Here we have 12 tin-doped crystals that contain phosphorus, and we look for one with a substitution energy of 0.436 eV, within 0.050 eV. The substitution energy is calculated for one candidate at a time with MACE-MPA-0 in MACE 0.3.16. Each candidate's change in volume per atom is known from earlier calculations, as shown in this table:

| candidate | crystal structure | defect | change in volume (%) |
|---|---|---|---|
| Ga2In4As5P | P3m1 | Sn-doped, cell of 36 atoms | 1.16 |
| Al4Ga4As3P5 | Cm | Sn-doped, cell of 32 atoms | 2.14 |
| Fe4AsP | P4mm | Sn-doped, cell of 24 atoms | 2.92 |
| Al2SbP | P-4m2 | Sn-doped, cell of 32 atoms | 0.09 |
| Ga2In3As2P3 | R3m | Sn-doped, cell of 30 atoms | -0.01 |
| Al3In3AsP5 | P3m1 | Sn-doped, cell of 48 atoms | -0.15 |
| AlGaIn4As2P4 | C222 | Sn-doped, cell of 24 atoms | 1.61 |
| AlP | wurtzite | Sn-doped, cell of 36 atoms | 0.95 |
| Al2AsP | P3m1 | Sn-doped, cell of 36 atoms | 1.20 |
| Ga5As4P | I-4 | Sn-doped, cell of 30 atoms | 1.32 |
| Al3Ga3As4P2 | P3m1 | Sn-doped, cell of 36 atoms | 0.92 |
| Li3P | P6_3/mmc | Sn-doped, +2% biaxial strain in the (0001) plane, cell of 72 atoms | 0.65 |

Earlier results for tin-doped crystals that contain phosphorus show that those with a larger change in volume per atom mostly have a higher substitution energy. We use this to guide our choice. First we calculate Sn-doped Al2SbP and get a substitution energy of 0.775 eV. To bring the value down, we go to a crystal with a smaller change in volume per atom: Sn-doped Al3In3AsP5, at -0.15 %. This gives 0.455 eV. We have found our crystal, so the search is finished.